In this exercise, the share of Sn replaced by Sb is varied until the formation energy of Ca2Sn3Pb3 (P-4m2) equals -0.345 eV/atom within 0.001 eV/atom. The values are calculated with PET-OMat-S using UPET 0.3.1. The admissible settings for a run are 0, 33.3, 66.7 and 100 %. No other values can be treated.

Starting at 100 %, we obtain -0.368 eV/atom. The first run was placed at one end of the range of settings, and its result came out too low. Only settings on one side are left to try, so the search moves to 66.7 %, which gives -0.360 eV/atom.

A straight line through the last two runs reaches the target at about 4 %. The nearest available setting is 0 %, which gives -0.345 eV/atom. This lies within the tolerance of the target, and the search ends here after three runs.